At which pressure does the lattice parameter a of SiO2 (rutile) come to 4.2317 Å, within 0.0020 Å? We answer this with rigid-ion Morse runs in LAMMPS. The setup allows runs at 0, 2.5, 5 and 7.5 GPa and at no other settings.

We begin with 0 GPa, which yields 4.2744 Å. We know that pressure usually shortens the lattice parameters. With the value too high, the next setting is 5 GPa, and it returns 4.2440 Å. We fit a straight line to the last two runs, which hits the target near 7.0 GPa. The run at 7.5 GPa, closest to that, gives 4.2305 Å. The result falls within the tolerance, and the search ends.